At which biaxial strain in the (001) plane does the volume per atom of AlPS4 (P-42c) reach 24.601 Å³, give or take 0.020 Å³? Calculations with PET-MAD-S 1.6+D3(BJ) in UPET 0.3.1 can answer that. Only 0, +1, +2 and +3 % are available as settings for the runs.

To begin with, a run at 0 % gives 24.183 Å³. With the current value too low, we can use a simple physical fact. Stretching a crystal usually gives it more volume. Following this, the search moves to +2 % and obtains 24.457 Å³.

On a straight line through the last two points, the target sits at about +3.1 %. The closest setting available is +3 %, with a result of 24.602 Å³. That is close enough, and the search ends.